Among 11 gallium-doped crystals that contain oxygen, we look for one with a change in volume per atom of 4.09 %, within 0.20 %. We calculate candidates one by one with PBEsol in VASP.

Previous calculations supply the distance to the site's neighbours for all candidates, which the table shows.

```
candidate   crystal structure                      defect  mean distance to neighbours (Å)
HfSn3O8                  P2/m  Ga-doped, cell of 24 atoms                           2.0107
Ba2SrSn3O9             P4/mmm  Ga-doped, cell of 30 atoms                           2.0009
Mg3CdO4                 P-4m2  Ga-doped, cell of 32 atoms                           1.8889
SiGeN2O                    Cm  Ga-doped, cell of 30 atoms                           1.8698
ZrSiO4                  F-43m  Ga-doped, cell of 24 atoms                           1.8150
Zn2GeSnO6                  R3  Ga-doped, cell of 40 atoms                           1.9923
MgZnO2                   R-3m  Ga-doped, cell of 32 atoms                           2.0699
Ti2ZnCdO6                  R3  Ga-doped, cell of 40 atoms                           2.0547
CaCdC2O6                  R-3  Ga-doped, cell of 40 atoms                           1.7602
Ba3TiFe2O9              P-3m1  Ga-doped, cell of 30 atoms                           2.0192
Na2MgC2O6                 R-3  Ga-doped, cell of 44 atoms                           1.7531
```

Earlier results on gallium-doped crystals that contain oxygen point to a trend: where the distance to the site's neighbours is larger, the change in volume per atom is mostly smaller. This trend guides the choice.

We start with Ga-doped Mg3CdO4, whose change in volume per atom comes out at 0.37 %.

Too low. A smaller distance to the site's neighbours should help, so we try Ga-doped CaCdC2O6 (1.7602 Å) and get 3.02 %.

The value is too low. Next comes Ga-doped Na2MgC2O6, whose distance to the site's neighbours of 1.7531 Å is smaller, and it gives 3.91 %.

This crystal meets the requirement, and we end the search.